We search 10 crystals of three elements for a band gap of 0.809 eV, within 0.100 eV. Each candidate is calculated in turn with revPBE+D3(BJ) in CP2K. The following table lists the formation energy of the candidates. All values come from earlier calculations.

\begin{tabular}{lr}
\hline
candidate & formation energy (eV/atom) \\
\hline
Mg3CdF8 (C2/m) & -3.0631 \\
Al2BiP (R-3m) & -0.0972 \\
ZnSnN2 (P3m1) & 0.1727 \\
ZnCdTe2 (I-42d) & -0.3179 \\
Bi2Te2S (R3m) & -0.3231 \\
InPbS2 (P4/mmm) & -0.5938 \\
TlBiI4 (Cmmm) & -0.7721 \\
SiPbAs2 (R3m) & 0.2058 \\
K5NaSe3 (P-62m) & -0.9686 \\
Mg5Zn2O7 (I4/mmm) & -2.2827 \\
\hline
\end{tabular}

For crystals of three elements, a higher formation energy mostly goes with a smaller band gap. The search uses this trend to pick candidates. For Mg5Zn2O7, the first candidate, the band gap is 2.485 eV. This is too high. So a crystal with a higher formation energy is next: K5NaSe3, with a formation energy of -0.9686 eV/atom. It gives 1.284 eV. A straight line through the last two results puts the target at a formation energy of about -0.4489 eV/atom. Of the crystals left, Bi2Te2S comes nearest, with -0.3231 eV/atom. It gives 0.521 eV. A linear estimate from the last two results points to a formation energy near -0.5667 eV/atom. The closest remaining candidate is InPbS2 (-0.5938 eV/atom). Its result is 0.000 eV. For InPbS2, the value moved away from the target, contrary to the rule of thumb. The formation energy alone does not decide the result. We continue. Since the result is too low, TlBiI4 comes next. Its formation energy of -0.7721 eV/atom is lower. The calculation gives 0.838 eV. This is the crystal that was looked for. The search took five runs.